The band gap across crystals that contain potassium: locating a target value

Objective: one of 12 crystals that contain potassium with a band gap of 3.640 eV, to within 0.100 eV. Method: PBEsol+D3(BJ) in GPAW, one candidate per run. The calculations used structures relaxed at the PBEsol level.

For guidance, the already known mean atomic mass of the candidates is tabulated below.

```
candidate         structure  mean atomic mass (u)
KNO3                    R3m                    20
K2S3                 Cmc2_1                    35
KHgSe                  C2/m                   106
KZnF3      cubic perovskite                    32
KClO3                P2_1/m                    25
KHS                  Pmc2_1                    24
KCdF3      cubic perovskite                    42
K2CuP                  Cmcm                    43
KBiS2                  R-3m                    78
KSb2            cubic Laves                    94
KP2HO6                  R32                    20
KHgO                   C2/m                    85
```

Among crystals that contain potassium, previous calculations indicate that those with a higher mean atomic mass mostly have a smaller band gap, which is used to select the next candidate.

Initial candidate: KHgO, with 0.925 eV.

The result is too low. Next is a crystal with a lower mean atomic mass: KZnF3, with 32 u. It gives 3.658 eV.

As this result lies within tolerance of the target value, this crystal is the one sought.